# Determination of the pressure that sets the minimum direct gap of CdSe (wurtzite)

Target: a minimum direct gap of 2.783 eV for CdSe (wurtzite), within 0.010 eV. Variable: pressure. Method: r2SCAN0 in VASP. The structures used here come from a prior relaxation with LDA. Runs are possible only at the following settings: 0, 2, 4 and 6 GPa.

Starting point: 0 GPa, with a result of 2.695 eV. The first run used the outermost setting and gave a value that is too low. Only settings on one side remain, so the next run uses 2 GPa. It gives 2.781 eV. With this result inside the tolerance of the target, the search is complete.